Using CP2K with LDA, candidates among 12 crystals of three elements are calculated one by one until one has an effective electron mass of 0.097 mₑ, within 0.020 mₑ. Listed here: minimum direct gap for every candidate, taken from earlier calculations.

| candidate | structure | minimum direct gap (eV) |
|---|---|---|
| Zn5Se2S3 | Cm | 1.457 |
| Tl3I2Br | P4/mmm | 1.538 |
| BiSCl | Pnma | 1.685 |
| Cd3Br4Cl2 | P-1 | 2.832 |
| Al8Se7S | P3m1 | 1.974 |
| AlPN2 | C2/m | 1.659 |
| Al4Sb3As | P3m1 | 0.376 |
| InBN2 | P-4m2 | 0.933 |
| GaInS2 | P3m1 | 0.824 |
| Mg5ZnSe6 | R3 | 2.114 |
| AlB2N3 | I-4m2 | 3.589 |
| GaInSe2 | P-3m1 | 0.341 |

Among crystals of three elements, a larger minimum direct gap mostly goes with a larger effective electron mass, according to earlier results. The choice follows this.

The first calculation, for Tl3I2Br, gives 0.262 mₑ. Since the value is too high, a crystal with a smaller minimum direct gap is chosen next. This is GaInS2, with 0.824 eV, and it gives 0.141 mₑ. By a straight-line estimate the target lies at a minimum direct gap of about 0.564 eV. Next is Al4Sb3As (0.376 eV), the closest left: 0.120 mₑ. The result is above target. Next comes GaInSe2, whose minimum direct gap is smaller at 0.341 eV, and it gives 0.069 mₑ. Nothing found. The rule and the results so far put the wanted minimum direct gap between 0.341 eV and 0.376 eV. No candidate left untried lies in that window. Nearest was Al4Sb3As, at 0.120 mₑ.